# Selection among crystals of space group R-3c that contain sulfur by elastic constant C44

This section searches 11 crystals of space group R-3c that contain sulfur for an elastic constant C44 of 22 GPa within 1 GPa, calculating one candidate after another with PBEsol in VASP 6.6.1. For each candidate, the formation energy is available from earlier calculations. The values are these:

```
candidate,formation energy (eV/atom)
NaS3N,0.025
Ca4PdS6,-1.579
Al2S3,-1.101
ScBS3,-1.089
CdCS3,0.012
ZrHgS3,-0.903
Ga2S3,-0.569
LuBS3,-1.144
CaCS3,-0.614
In2S3,-0.574
ZnCS3,-0.005
```

In earlier results for crystals of space group R-3c that contain sulfur, the elastic constant C44 mostly falls as the formation energy rises: a higher formation energy goes with a lower elastic constant C44. The candidates are chosen accordingly.

Calculation begins with ZnCS3, which gives 19 GPa.

The result falls short of the target. The next candidate has a lower formation energy: Ga2S3 (−0.569 eV/atom), giving 21 GPa.

This crystal is the one sought, and the search ends after two runs.